We look for the pressure that brings the change in volume per atom of Rb2O (antifluorite) to −5.955 %, allowing a tolerance of 0.200 %. The calculations use MACE-MPA-0 in MACE. Since calculations could be done at 0.5, 1, 1.5 and 2 GPa only, the question must be answered among these values.

Starting at 0.5 GPa, we find −1.620 %. Too high at the outermost setting: the remaining candidates all lie on one side. Moving to 1 GPa, we obtain −3.145 %. From a straight line through the two latest points, the target should lie at roughly 1.92 GPa. A run at 2 GPa, the nearest setting to this, yields −5.973 %. Since this is within the tolerance of the target value, the search is complete after three runs.